Calculations with MACE-MPA-0 in MACE 0.3.16 serve to establish the share of In replaced by Sc at which InCuO2 (R-3m) attains a shear modulus of 36.62 GPa, within 0.50 GPa. The available runs are restricted to the settings 0, 33.3, 66.7 and 100 %.

The first run, at 0 %, gives 32.07 GPa. Because the initial run was made at the extreme setting and its value was too low, the search could continue in one direction only. At 66.7 % the value is 36.63 GPa. With this result the target of 36.62 GPa is met within the tolerance, and the search ends. An interpolation between the runs gives about 66.6 % for exactly 36.62 GPa.